Search for a target density of states near the Fermi level among crystals of space group P4/mmm

The search seeks, among 9 crystals of space group P4/mmm, one with a density of states near the Fermi level of 0.73 states/eV per atom to within 0.03 states/eV per atom, calculating each candidate in turn with PBE in SIESTA.

Known values of mean atomic mass for the candidates are as follows.

| candidate | mean atomic mass (u) |
|---|---|
| Fe3Pd2 | 76.1 |
| TiNbAl5W | 57.4 |
| VWSi4 | 57.9 |
| Fe6NiCu | 57.2 |
| Fe2SnPbO6 | 53.4 |
| SrAl2SnO6 | 35.6 |
| Cd2Fe6CN | 58.6 |
| La6ZnSnC2 | 104.2 |
| V2BC | 31.2 |

Candidates are selected according to a trend among crystals of space group P4/mmm: earlier results show that a higher mean atomic mass mostly goes with a higher density of states near the Fermi level.

For Fe2SnPbO6, the first candidate, the density of states near the Fermi level comes out as 0.36 states/eV per atom. To raise the result, Fe3Pd2, with a higher mean atomic mass of 76.1 u, is calculated next: 0.74 states/eV per atom. This crystal is therefore the one sought, and the search ends.